The aim here is to find the biaxial strain in the (10-10) plane at which GaBO3 (R-3c) has a volume per atom of 8.823 Å³, within 0.020 Å³, using r2SCAN calculations in the unnamed code. The workflow supports runs at the following settings only: 0, +1, +2 and +3 %.

The first run, at +3 %, gives 8.934 Å³. Because stretching a crystal usually gives it more volume and the current value is too high, the workflow selects +1 % as the next setting. It returns 8.688 Å³.

Drawing a straight line through the two most recent points suggests about +2.1 %. The closest setting that can be used is +2 %, yielding 8.810 Å³. This meets the target of 8.823 Å³ within the tolerance, which concludes the search.